Calculations with r2SCAN in the unnamed plane-wave code are used to find, among 11 films with (010) faces, a crystal whose density of states near the Fermi level equals 0.78 states/eV per atom to within 0.03 states/eV per atom. Only one candidate is calculated at a time. Values of mean nearest-neighbour distance from earlier calculations are given below for all candidates.

| candidate | crystal structure | film | mean nearest-neighbour distance (Å) |
|---|---|---|---|
| Th3ZrSi2Ge2(010) | – | 12 Å, Zr at the surface | 2.8008 |
| Ti5Nb(010) | Cm | 5.7 Å | 2.7005 |
| Ti3Al2Mo5(010) | – | 12 Å, Al at the surface | 2.6498 |
| Co2CuAgSi4(010) | – | 11 Å, Ag at the surface | 2.3028 |
| Si4C(010) | C2/m | 3.5 Å | 1.9198 |
| Pd5PtSi3(010) | Amm2 | 22.2 Å | 2.4269 |
| Th3ScSi2Ge2(010) | – | 12 Å, Sc at the surface | 2.8203 |
| TaNb2Ru4W(010) | – | 12 Å, W at the surface | 2.5966 |
| TiNbMo2(010) | Imm2 | 8.9 Å | 2.6254 |
| HfNbO4(010) | Pmmn | 5.4 Å | 2.0384 |
| WP2(010) | Cmc2_1 | 22.3 Å | 2.2724 |

Earlier results for films with (010) faces show that those with a larger mean nearest-neighbour distance mostly have a higher density of states near the Fermi level. This was used to guide the choice of candidates.

The calculation for Co2CuAgSi4(010), chosen as the first candidate, gives 0.42 states/eV per atom. Since the value is too low, the search moves to a larger mean nearest-neighbour distance. For TaNb2Ru4W(010), with 2.5966 Å, 0.78 states/eV per atom is obtained. This crystal is thus the one sought, and no further candidates were calculated. In total, two runs were made.